At which thickness of a hydrogen-capped film with (110) faces does the electron affinity of SiC (zinc blende) reach 3.165 eV, within 0.030 eV? We answer this with PBEsol calculations in GPAW. Before these calculations, the structures had been relaxed with PBE, which is not the method used for the values here. Keep in mind that runs are possible only at 6.2, 9.2, 12.3 and 15.4 Å.

The first run, at 15.4 Å, gives 3.472 eV. The first run used a setting at one end of the range, and its value came out too high. That leaves only settings on one side, so the next run uses 9.2 Å, which gives 3.161 eV. Since this lies within the tolerance, we stop here.